Here we search 9 crystals of the Cu3Au type for one with a maximum atomic spin moment of 2.868 μB, accepting a deviation of 0.030 μB. The calculations, made one candidate at a time, use r2SCAN in VASP.

The table below lists the volume per atom of each candidate, as known from earlier calculations.

```
candidate  volume per atom (Å³)
Fe3Ge                     12.31
MnAg3                     17.12
Fe3Sn                     14.00
VAu3                      17.14
CoNi3                     10.58
Fe3As                     12.73
Co3Au                     12.67
Co3Rh                     11.90
Fe3Si                     11.62
```

For crystals of the Cu3Au type, earlier results suggest a simple rule: where the volume per atom is larger, the maximum atomic spin moment is mostly larger as well. We let this rule guide the search. A first calculation is made for MnAg3. The result is 4.347 μB. The result lies above the target. We therefore turn to Fe3Ge, which has a smaller volume per atom of 12.31 Å³, and obtain 2.711 μB. The last two results define a straight line, which reaches the target at a volume per atom of approximately 12.77 Å³. The remaining candidate nearest to this is Fe3As, with 12.73 Å³, and it gives 2.874 μB. Its value matches the target of 2.868 μB within the tolerance, so this crystal is the one we sought.